Pressure and the maximum zone-centre phonon frequency without LO shift of AlGaPN (R3m): locating a target value

The task is to find the pressure at which AlGaPN (R3m) has a maximum zone-centre phonon frequency without LO shift of 705.0 cm⁻¹. A deviation of 3.0 cm⁻¹ is allowed. Each run is a calculation with PBE, done in SIESTA 5.4.2. Calculations are available only at 0, 2.5, 5 and 10 GPa.

The first setting is 0 GPa. The value there is 648.0 cm⁻¹. Step 2. The value from the first run is too low. That run used an end setting, so all remaining settings lie on one side of it. We take 2.5 GPa next. The result is 664.2 cm⁻¹. A linear estimate from the last two runs gives about 8.8 GPa. The nearest available setting is 10 GPa. There we get 705.6 cm⁻¹. This is within the tolerance, so the search ends.

All runs so far are collected in the following table, in order.

| pressure (GPa) | max. phonon at Γ, no LO shift (cm⁻¹) |
|---|---|
| 0 | 648.0 |
| 2.5 | 664.2 |
| 10 | 705.6 |